The task is to find, among 11 sheets that contain hafnium, one whose ionisation energy is 5.1 eV, within 0.1 eV. I calculate candidates one by one with r2SCAN+rVV10 in VASP 6.6.1. Before these calculations, r2SCAN serves to relax the crystal structures. The band gap of each candidate is known from earlier calculations and appears in the table below.

```
candidate,band gap (eV)
HfPtS4,1.15
Hf2Se3S,1.14
HfPt2SnS8,1.27
ZrHf3Te2Se4S2,0.42
HfSn2S6,1.41
HfSn2Se6,0.66
HfSe2,1.03
Hf4Te5Se3,0.16
Hf3Te2Se3S,0.39
HfS2,1.69
ZrHfTeSe2S,0.39
```

The choice follows a trend from earlier results for sheets that contain hafnium: a larger band gap mostly comes with a higher ionisation energy.

1. I start with HfSn2S6, which gives 7.0 eV.
2. Since the result lies above the target, I pick Hf3Te2Se3S, whose band gap is smaller at 0.39 eV. It gives 5.1 eV.

This lies within the tolerance, so the search ends with this crystal after two runs.